## Finding a crystal with a given band gap among crystals that contain gallium

The aim was to find, among 12 crystals that contain gallium, one whose band gap is 1.2 eV to within 0.1 eV, calculating candidates one after another with r2SCAN+D3(BJ) in the unnamed code.

For each candidate the mean nearest-neighbour distance is already known from earlier calculations:

| candidate | structure | mean nearest-neighbour distance (Å) |
|---|---|---|
| Ga2In2AsN3 | P3m1 | 2.0758 |
| GaInSe2 | Cm | 2.5133 |
| Al3GaGeSb2Te | Cm | 2.5286 |
| Zr3TiAl3Ga | Pm | 2.8668 |
| Li3AlGa2Se3S3 | Cm | 2.5103 |
| AlGa2In3Sb6 | Cm | 2.6922 |
| Ga2CdBi2 | Cmmm | 2.8540 |
| GaInO3 | R-3 | 1.9776 |
| Ga2InSb3 | I-4m2 | 2.6812 |
| Zn3GaInO6 | R3m | 1.9656 |
| Ga2Se5 | C2/m | 2.4196 |
| Ga2CdSb2 | Cmmm | 2.8367 |

Among crystals that contain gallium, a larger mean nearest-neighbour distance has mostly gone with a smaller band gap in earlier results, and this guides which candidate to try. Starting with Zr3TiAl3Ga, we obtain 0.0 eV. Since the result is too low, we chose Ga2Se5, whose mean nearest-neighbour distance is smaller at 2.4196 Å, and obtained 1.4 eV. A straight line through the last two results puts the target at a mean nearest-neighbour distance of about 2.4835 Å. Of the remaining candidates, Li3AlGa2Se3S3 (2.5103 Å) comes nearest, and it gives 1.2 eV. The target, 1.2 eV, is thus matched within the tolerance, and the search ends with this crystal after three runs.